Searching among crystals that contain oxygen for a crystal with a chosen band gap

Calculations at the HSE06 level in VASP are used here to find, one by one, which of 9 crystals that contain oxygen has a band gap of 2.8 eV, within 0.1 eV. The crystal structures used here had been relaxed beforehand with r2SCAN.

Below, each candidate is listed with its known mean atomic mass.

| candidate | structure | mean atomic mass (u) |
|---|---|---|
| VPbO3 | P4mm | 61 |
| KTaO2 | P6_3/mmc | 63 |
| BaTi2SnO6 | Amm2 | 45 |
| K2O | antifluorite | 31 |
| Ti3ZnCdO8 | R3m | 35 |
| NaLaZr2O6 | P4/mmm | 44 |
| Bi2TeO6 | Cmce | 71 |
| Pb4Bi2O | I4/mmm | 180 |
| Pb2SO | Pmma | 116 |

Guiding the choice is a rule from earlier results for crystals that contain oxygen: as mean atomic mass rises, band gap mostly falls.

Starting with NaLaZr2O6, the calculation gives 4.7 eV. Too high. Next is Pb2SO, whose mean atomic mass of 116 u is higher, with a result of 0.0 eV. Joining the last two results by a straight line gives a mean atomic mass of about 73 u. Bi2TeO6, with 71 u, is nearest among those left and yields 2.8 eV. Being within the tolerance, this crystal concludes the search.